The question here is at which biaxial strain in the (0001) plane the band gap of CdH2O2 (P-3m1) reaches 3.226 eV, within 0.010 eV. Calculations with HSE06@PBE in GPAW 26.7.0 are used to answer it. Before these calculations, the structures were relaxed with PBE+D3(BJ). Calculations can be run only at the following settings: -1, 0, +1 and +2 %.

The first run, at 0 %, gives 3.262 eV. This is too high, and one run alone does not show which way to go, so a second run is made at +2 %. It gives 3.138 eV. Drawing a straight line through the last two results gives about +0.6 % for the target. The closest setting that can be run is +1 %. It gives 3.203 eV. Between 0 % and +1 %, two adjacent settings, the result passes through 3.226 eV, yet neither setting lands within the tolerance. The closest result is 3.203 eV, from +1 %. A linear estimate places 3.226 eV at roughly +0.6 %.